To answer at which biaxial strain in the (001) plane the density of PdPtTeSe3 (Pc) reaches 7.88 g/cm³ within 0.02 g/cm³, runs with rev-vdW-DF2 in VASP are carried out. Only the settings 0, +1, +2 and +3 % were available for the runs.

A first run is made at 0 % and gives 8.12 g/cm³.
It is known that stretching a crystal usually lowers its density. With the present value too high, the next run therefore uses +1 %, which yields 7.99 g/cm³.
From a straight line through the last two points, about +1.8 % should reach the target. Running at the nearest setting, +2 %, gives 7.87 g/cm³.
With this value inside the tolerance, the search is complete after three runs.